## Finding the pressure at which Li2TaNbO6 (P4/m) reaches a target lattice parameter a

The question addressed is which pressure gives Li2TaNbO6 (P4/m) a lattice parameter a of 5.304 Å to within 0.010 Å. The answer comes from a series of MACE-MPA-0 calculations in MACE. Runs are possible only at the following settings: 0, 5, 10 and 20 GPa.

At 5 GPa, the starting point, the result is 5.366 Å. It is known that pressure usually shortens the lattice parameters. With the value so far too high, the workflow continues on the side this indicates and calculates 20 GPa, which yields 5.215 Å.

Following a straight line through the previous two runs, the target should lie near 11.2 GPa. The nearest setting that can be used is 10 GPa, and it yields 5.308 Å. At 10 GPa, the value of 5.308 Å satisfies the target, so the search stops here after three runs.